**Crystals that contain aluminium: identification of a crystal with a specified band gap**

Among 17 crystals that contain aluminium, a crystal with a band gap of 0.45 eV, within 0.10 eV, was sought. The band gap was calculated for one candidate at a time with vdW-DF-C09 in SIESTA 5.4.2. The calculations used crystal structures that had been relaxed with PBEsol.

The candidates and their known values of mean atomic mass are given in the table below.

| candidate | structure | mean atomic mass (u) |
|---|---|---|
| Al2BAs3 | P3m1 | 48.3 |
| AlGaCu2O4 | P-3m1 | 36.0 |
| ScAlInN3 | Imm2 | 38.1 |
| Al7InN8 | P4/mmm | 26.0 |
| Al4CuRu | I422 | 45.4 |
| Al6WMo | C2/m | 55.2 |
| AlGa2SbAs2 | Pmn2_1 | 73.0 |
| TaAl6W | C2/m | 65.8 |
| AlPtW6 | P-4m2 | 165.6 |
| GaAlP2 | P-4m2 | 39.7 |
| Al7GaN8 | P4/mmm | 23.2 |
| Al2BP3 | P3m1 | 26.3 |
| Al2CoNi | P4/mmm | 42.9 |
| Y2Sc4AlGaN8 | Fmmm | 35.4 |
| GaAlN2 | I-42d | 31.2 |
| Y2Sc2AlGaN6 | C2 | 37.4 |
| Al5GaAs6 | P31m | 54.5 |

Among crystals that contain aluminium, a higher mean atomic mass has mostly gone with a smaller band gap in earlier results, and the selection was made accordingly. The calculation for Al6WMo, taken first, yields 0.00 eV. The result is too low. The next candidate, GaAlP2, has a lower mean atomic mass (39.7 u) and gives 1.49 eV. A straight line through the last two points reaches the target at a mean atomic mass of about 50.5 u. Among the candidates not yet calculated, Al2BAs3 (48.3 u) is closest and yields 0.52 eV. This crystal is the one sought, and the search ends after three runs.